**Finding the biaxial strain in the (100) plane that gives Ni2PdPtO4 (C2/m) the wanted density**

At which biaxial strain in the (100) plane does the density of Ni2PdPtO4 (C2/m) reach 9.86 g/cm³, within 0.03 g/cm³? We answer this with calculations using LDA in VASP. The available settings are -2.4, -1.2, 0, +1.2 and +2.4 %, and runs can only be done at these values.

Our first run is at -2.4 %. It gives 10.20 g/cm³. The current result is too high. We can use what we know, namely that stretching a crystal usually lowers its density, to pick 0 % as the next setting. It gives 9.86 g/cm³. Good, that lies within the tolerance of the target value. The search ends here.